# Share of Ga replaced by Al and the density of LiGaO2 (R-3m)

The task is to find the share of Ga replaced by Al that brings the density of LiGaO2 (R-3m) to 3.30 g/cm³. A deviation of up to 0.08 g/cm³ is accepted. We use MACE-MPA-0 in MACE. The calculations can be done at 0, 33.3, 66.7 and 100 % only.

First, a run at 66.7 %. It gives 3.88 g/cm³. This lies above the target. To learn which way to go, a second run follows at 33.3 %. It yields 4.44 g/cm³. The value moved away from the target. We try the other direction, at 100 %. It yields 3.29 g/cm³. This meets the target of 3.30 g/cm³ within the tolerance. The search ends after three runs.